## Dependence of the volume per atom of Co2NiSi6 (P-3m1) on biaxial strain in the (0001) plane

A target volume per atom of 12.59 Å³, with a tolerance of 0.01 Å³, is set for Co2NiSi6 (P-3m1). The required biaxial strain in the (0001) plane is located by calculations with PBEsol in VASP. No settings other than -1.5, -1, -0.5 and 0 % can be used for runs.

The initial calculation is performed at -1 % and yields 12.44 Å³.
The value obtained so far is too low. Since stretching a crystal usually gives it more volume, 0 % was run next, and 12.59 Å³ was obtained.
The tolerance is met, and the search is concluded after two runs.